**Band gap of InP (zinc blende) as a function of biaxial strain in the (001) plane**

The task is to determine the biaxial strain in the (001) plane that brings the band gap of InP (zinc blende) to 1.055 eV, allowing a deviation of 0.006 eV. Each run is a G0W0@PBE calculation in ABINIT. Before the calculations, each structure was relaxed using PBE. Consider only -1, -0.5, 0, +0.5 and +1 %, since runs at any other setting are not possible here.

The run at +1 % returns 0.899 eV.

The first value is too low, and it was obtained at an end of the range. Only one direction is left. Setting 0 % gives 1.023 eV.

Right direction, too small a step. At -0.5 % the calculation gives 1.039 eV.

The line through the two most recent results meets the target at roughly -1.00 %. Rounded to an available setting, this is -1 %, giving 1.053 eV.

This lies within the tolerance, and the search ends.

The following table lists each run in turn, from first to last.

```
strain (%),band gap (eV)
1,0.899
0,1.023
-0.5,1.039
-1,1.053
```